Finding the share of P replaced by Sb that gives ZnGeP2 (I-42d) a set formation energy

We calculate the formation energy of ZnGeP2 (I-42d) with HSE06 in VASP at several values of the share of P replaced by Sb until it equals -0.092 eV/atom within 0.004 eV/atom. Only the settings 0, 25, 50, 75 and 100 % are available for runs.

A first run at 50 % yields -0.099 eV/atom.

This is too low. To find the direction, a second run at 25 % gives -0.178 eV/atom.

Wrong direction, so the next run goes to the other side, at 75 %: -0.090 eV/atom.

This lies within the tolerance. Done after three runs.

Exactly -0.092 eV/atom would need about 69.4 %, by interpolation between runs.